Re (hcp): the biaxial strain in the (0001) plane required for a given maximum zone-centre phonon frequency without LO shift

The question was at which biaxial strain in the (0001) plane the maximum zone-centre phonon frequency without LO shift of Re (hcp) reaches 102 cm⁻¹, within 1 cm⁻¹. It was answered by calculations with r2SCAN in the unnamed code. Only -2.4, -1.2, 0, +1.2 and +2.4 % are available as settings for these runs.

A first run was made at +1.2 % and gave 107 cm⁻¹. Too high a value was obtained, and one run does not show which way to go. A second run at −1.2 % gave 123 cm⁻¹. From a straight line through the last two runs, the target is expected at about +1.9 %. The closest available setting is +2.4 %, and it gave 102 cm⁻¹. The target of 102 cm⁻¹ is met within the tolerance, so no further runs were needed.